We want to find the share of Cd replaced by Hg at which the density of CdS (wurtzite) comes to 4.8 g/cm³, to within 0.1 g/cm³, using Stillinger-Weber calculations in LAMMPS 22 Jul 2025. The setup allows runs at 0, 33.3, 66.7, 83.3 and 100 % only, and nothing in between.

The first run, at 83.3 %, gives 7.2 g/cm³. The value is above the target. With only one point we cannot yet see the direction, so the next run was at 100 %, giving 7.7 g/cm³.

Taking a straight line through the last two runs, we expect the target near 3 %. The run at 0 %, the nearest setting available, gives 4.8 g/cm³. That result falls inside the tolerance, and the search ends after three runs.

For reference, all of these runs are collected in the following table in the order they were carried out.

| share replaced (%) | density (g/cm³) |
|---|---|
| 83.3 | 7.2 |
| 100 | 7.7 |
| 0 | 4.8 |